It is to be found which of 12 crystals of three elements reaches a maximum zone-centre phonon frequency without LO shift of 279 cm⁻¹ to within 20 cm⁻¹. For this, PBEsol calculations in VASP 6.6.1 are run on one candidate at a time. Values of volume per atom from earlier calculations are given below for each candidate.

```
candidate              volume per atom (Å³)
MoSiC2 (P6_3mc)                      11.498
K2HgO2 (I4/mmm)                      21.125
Ag2SeBr6 (Fm-3m)                     26.842
Hg2TeSe (I-42d)                      31.701
AlCu2Mo (F-43m)                      13.278
AlB2Sb3 (Imm2)                       21.320
ZnSnO2 (I4_1/amd)                    13.146
Rb4HCl3 (P4/mmm)                     33.635
NaFe2Sb2 (I4/mmm)                    20.502
GeSnO4 (Pmmm)                        10.891
BaAu2S2 (I4/mmm)                     21.339
HfRhBi (half-Heusler)                21.188
```

For crystals of three elements, it is known from earlier results that a larger volume per atom mostly goes with a lower maximum zone-centre phonon frequency without LO shift. Candidates are chosen with this in mind.

A first calculation was made for HfRhBi, giving 189 cm⁻¹.

Since the result was too low, NaFe2Sb2 was chosen next for its smaller volume per atom of 20.502 Å³. A value of 277 cm⁻¹ was obtained.

With this result, the crystal sought is identified, and the search is stopped.